The search determines the biaxial strain in the (0001) plane at which the band gap of Se (P3_121) reaches 0.39 eV to within 0.01 eV, using PBE+D3 calculations in GPAW. The computed data cover only the settings -2.25, -1.5, -0.75 and 0 %.

Run one, at -0.75 %, gives 0.51 eV.

This is too high, and the direction is not yet known, so a second run is made at 0 %, giving 0.57 eV.

By a straight line through the two latest runs, the target lies at about -2.25 %, so -2.25 % is next, giving 0.39 eV.

This is within the tolerance of the target, and the search ends.